We search 12 crystals of space group Immm for one with an effective electron mass of 0.25 mₑ to within 0.02 mₑ, computing each candidate in turn with r2SCAN in the unnamed code.

The table lists the band gap for every candidate, taken from previous calculations.

| candidate | band gap (eV) |
|---|---|
| MgPb2TeSe2 | 0.552 |
| Mg2VO3 | 2.114 |
| Zr2GeO6 | 1.274 |
| NaLiCu2Se2 | 1.216 |
| Ba2SrCaO8 | 3.153 |
| Ti2GeSnO8 | 2.017 |
| Sc4InN5 | 1.003 |
| Sc2InN3 | 1.547 |
| CsO | 2.142 |
| Lu2TaN3O | 0.554 |
| NaLiCu2S2 | 1.919 |
| NaLiCu2O2 | 1.710 |

Guided by earlier results for crystals of space group Immm, in which the effective electron mass is mostly larger where the band gap is larger, the search proceeds accordingly.

1. Starting with Ti2GeSnO8, we obtain an effective electron mass of 0.67 mₑ.
2. The value is too high. Next comes MgPb2TeSe2, with a smaller band gap of 0.552 eV, giving 0.25 mₑ.

With the target of 0.25 mₑ met, this crystal is the one sought, found after two runs.